Finding a crystal with a chosen change in volume per atom among point defects in crystals that contain arsenic

Which of 8 point defects in crystals that contain arsenic has a change in volume per atom of -0.90 %, within 0.10 %? The change in volume per atom is calculated for one candidate at a time with PET-OMat-S in UPET.

Earlier calculations provide the distance to the site's neighbours for all candidates, shown in the table.

| candidate | crystal structure | defect | mean distance to neighbours (Å) |
|---|---|---|---|
| RbCa2AsSe | I-4m2 | Cl-doped, cell of 25 atoms | 2.7426 |
| Al3GaAs2P2 | Cm | Ge-doped, cell of 32 atoms | 2.4233 |
| GaIn3BiAs3 | Amm2 | S-doped, cell of 32 atoms | 2.7330 |
| AlTlAsP | P3m1 | Pb-doped, cell of 36 atoms | 2.7003 |
| Al4As3P | P-43m | Pb-doped, cell of 32 atoms | 2.7178 |
| TaNb3AsP3 | C2 | 8.33% Se | 2.6492 |
| Ga2AsN | P3m1 | P-doped, cell of 32 atoms | 2.3079 |
| Al3Ga2InAs6 | Pm | Pb-doped, cell of 24 atoms | 2.7679 |

The choice is guided by a trend seen in earlier results for point defects in crystals that contain arsenic: those with a larger distance to the site's neighbours mostly show a larger change in volume per atom.

1. First, Pb-doped Al3Ga2InAs6 is calculated. Its change in volume per atom is 3.17 %.
2. That is too high, so a crystal with a smaller distance to the site's neighbours comes next: P-doped Ga2AsN, whose distance to the site's neighbours is 2.3079 Å. It gives -1.01 %.
3. The result is below the target. The next candidate, Ge-doped Al3GaAs2P2, has a larger distance to the site's neighbours of 2.4233 Å and gives 0.10 %.

The search ended without a match. Judging by the results so far and the rule that guided the search, the wanted crystal should have a distance to the site's neighbours between 2.3079 Å and 2.4233 Å, but none of the untried candidates falls in that range. The closest result was that of P-doped Ga2AsN, at -1.01 %.